Target: a net spin moment per atom of 1.04 μB within 0.01 μB for Fe2C (Pnnm). Variable: biaxial strain in the (100) plane. Calculations: LDA, CP2K. The crystal structures were relaxed beforehand with PBEsol. Only the settings -1.5, 0, +1.5 and +3 % are available for calculation.

At 0 %, the first run gives 1.07 μB.

The result exceeds the target. To find the direction, a second run is made at +3 %, giving 1.13 μB.

By a straight line through the last two points, the target lies at about -1.5 %. Next run at -1.5 %, the nearest possible setting, gives 1.03 μB.

This is close enough to the target, and the search ends here after three runs.